## BaTiO3 (cubic perovskite): matching a target minimum direct gap through the biaxial strain in the (001) plane

Our goal was a minimum direct gap of 3.063 eV, within 0.002 eV, for BaTiO3 (cubic perovskite). The question was which biaxial strain in the (001) plane gave this, and we found out by calculation with r2SCANh in the unnamed code. Before these calculations, the crystal structures had been relaxed with r2SCAN. We could only run calculations at -0.8, 0, +0.8 and +1.6 %, so we limited the search to these settings.

The first run, at +0.8 %, gave 3.020 eV.

The value was below the target, but a single run did not show the direction to move in. We tried 0 % next and got 3.057 eV.

We had moved the right way but not far enough. The next run, further on at -0.8 %, gave 3.063 eV.

The value lay within the tolerance, and the search was complete after three runs.